The target is a minimum direct gap of 0.679 eV for WO3 (P4/nmm), with a tolerance of 0.003 eV. The setting varied is biaxial strain in the (001) plane, and each point is calculated with MS2 in VASP. Structure relaxation had been done beforehand with PBE. The accessible settings are limited to -1.2, 0, +1.2 and +2.4 %.

At -1.2 %, the first calculation yields 0.686 eV. Since the first run, at the extreme setting, came out too high, the search can only move in one direction. 0 % comes next and gives 0.671 eV. The search ends without a match. The results at -1.2 % and 0 %, which are neighbours among the available settings, bracket 0.679 eV, yet both fall outside the tolerance. -1.2 % comes closest, at 0.686 eV. Linear interpolation puts the target near -0.6 %.